Calculations with r2SCAN in the unnamed plane-wave code were made, one candidate at a time, to find which of 12 crystals that contain tellurium reached a density of 5.8 g/cm³, within 0.1 g/cm³.

Each candidate's mean atomic mass was available in advance and is shown in the table below.

| candidate | structure | mean atomic mass (u) |
|---|---|---|
| Cu2GeTeS2 | Imm2 | 65.24 |
| BeSnPb2Te4 | P2/m | 131.57 |
| ZnAg2GeTe2Se2 | P1 | 95.86 |
| Li2YSbTe3Se | Pm | 85.79 |
| CuBiTeO | P4/nmm | 104.03 |
| ZnAu2GeTe2Se2 | P1 | 118.14 |
| Sn3Te2Se | P-3m1 | 115.05 |
| MgSn2TeO6 | Fm-3m | 48.53 |
| Sn3TeSe2 | C2/c | 106.95 |
| HgPb2Te2Se | I4/mmm | 158.19 |
| ZnCdTeSe | Cm | 96.09 |
| SnPb2TeSe2 | Immm | 136.44 |

For crystals that contain tellurium, a higher mean atomic mass had mostly coincided with a higher density in earlier results, so candidates were selected with this in mind.

The calculation for BeSnPb2Te4, the first candidate, gave 7.2 g/cm³.

As the result lay above the target, ZnAg2GeTe2Se2 was taken next for its lower mean atomic mass of 95.86 u, and it gave 5.8 g/cm³.

This crystal met the target within the tolerance, which concluded the search after two runs.